## Finding the biaxial strain in the (0001) plane that gives CrAgTeSe (R3m) a chosen strain normal to the plane

For CrAgTeSe (R3m), the biaxial strain in the (0001) plane is to be found at which the strain normal to the plane comes to -4.66 % ± 0.50 %. Each setting is calculated with PBEsol in GPAW 26.7.0. Calculations are available only at the following settings: -3, -1.5, +1.5 and +3 %.

A first calculation at -1.5 % returns 2.38 %. So far the result is too high. It is known that a crystal that is stretched in a plane usually gets thinner across it. The search therefore continues with +3 %, and the calculation returns -4.38 %. That is within the tolerance, and no further run is needed.